The target is a density of 3.246 g/cm³ (within 0.009 g/cm³) for CaO (rock salt). Calculations with PET-MAD-S 1.6 in UPET 0.3.1 locate the required biaxial strain in the (001) plane. Runs are available at 0, +1.2, +2.4 and +3.6 % and at no intermediate values.

A first calculation at +1.2 % returns 3.311 g/cm³.

The value so far is too high. Since stretching a crystal usually lowers its density, the next run uses +3.6 % and gives 3.192 g/cm³.

Linear estimation from the last two points suggests about +2.5 %, so +2.4 % is run next, yielding 3.251 g/cm³.

The result agrees with the target of 3.246 g/cm³ within the tolerance, and the search is complete.